The aim is to find, among 11 crystals that contain molybdenum, one with a density of 14.50 g/cm³ to within 0.30 g/cm³. Each candidate is calculated in turn with PET-OMat-S in UPET.

The mean atomic masses of the candidates, known in advance, are:

```
candidate,structure,mean atomic mass (u)
Ti2NiMo,Heusler,63
W4MoN5,P-6m2,90
Ta5Mo3,P4/mmm,149
NbMoSi2Ge2,F222,65
V2Mo8Si3Ge3,C2,73
WMoN2,Pmma,77
W7Mo,P-4m2,173
TiAl4Mo,P2/m,42
Zn6Mo,Fm-3m,70
VNi4Mo,C2/m,64
AlFe2Mo,I4/mmm,59
```

Earlier results for crystals that contain molybdenum show that those with a higher mean atomic mass mostly have a higher density. This guides the choice of candidates. The first result, for AlFe2Mo, is 7.81 g/cm³. The result falls short of the target. We move to a higher mean atomic mass and take Ta5Mo3 (149 u), which yields 14.41 g/cm³. With this, the crystal that was looked for is found.